**Search among crystals that contain calcium for a target effective hole mass**

Sought is the crystal among 9 crystals that contain calcium with an effective hole mass of 0.399 mₑ, within 0.040 mₑ. The effective hole mass is calculated one candidate at a time with LDA in SIESTA. Values of band gap already calculated for the candidates are collected in the following table.

```
candidate	structure	band gap (eV)
CaMgSe2	C2/m	2.2
NaCaP	P-62m	1.2
BaCa2Sb2	P-3m1	1.3
CaMg3Se4	Pm-3m	1.5
CaLi6Cl8	Fm-3m	6.2
CaHfAl2O6	P4/mmm	2.2
CaZn2As2	P-3m1	0.5
CaZrTiPbO6	I-4	2.6
Ca3SnTe4	Pm-3m	0.4
```

Among crystals that contain calcium, a larger band gap has mostly been found together with a larger effective hole mass in earlier calculations, and the search is guided accordingly.

1. An effective hole mass of 1.215 mₑ is obtained for CaZrTiPbO6, the first candidate.
2. Since the value is too high, Ca3SnTe4 is calculated next for its smaller band gap of 0.4 eV. The result is 0.046 mₑ.
3. From a straight line through the two latest results, a band gap of about 1.1 eV is expected. Of the remaining crystals, NaCaP (1.2 eV) is nearest, giving 0.422 mₑ.

The crystal sought is thus identified after three runs.